### The biaxial strain in the (100) plane needed for a given minimum direct gap of HfSiCO6 (P1)

The aim is a minimum direct gap of 4.543 eV for HfSiCO6 (P1), within 0.004 eV, by changing the biaxial strain in the (100) plane. Each setting was calculated with PBEsol, using VASP 6.6.1. Keep in mind that we can only run the calculations at 0, +1, +2 and +3 %, so the answer has to be one of those settings.

I started at +3 %, which gives 4.532 eV. Starting at an extreme setting has a useful consequence here: the value was too low, so every remaining candidate lies on the same side. The next run used +2 % and returned 4.542 eV. This is close enough to the target of 4.543 eV, and the search ends after two runs.